**Finding the pressure that gives ZrTaSiGe (Pmmm) the wanted volume per atom**

This memo describes a search for the pressure at which ZrTaSiGe (Pmmm) has a volume per atom of 17.620 Å³, within 0.060 Å³. Each run is a calculation with PBE in VASP. The available settings are limited to 0, 4, 8 and 12 GPa, and no runs are possible between or beyond them.

The first run, at 12 GPa, gives 16.298 Å³. The value so far is too low. Since pressure lowers the volume per atom, the next run moves to 4 GPa, which gives 17.110 Å³.

A straight line through the last two runs reaches the target at about −1.0 GPa. The nearest available setting is 0 GPa, which gives 17.597 Å³. With this result inside the tolerance, the search for 17.620 Å³ is complete after three runs.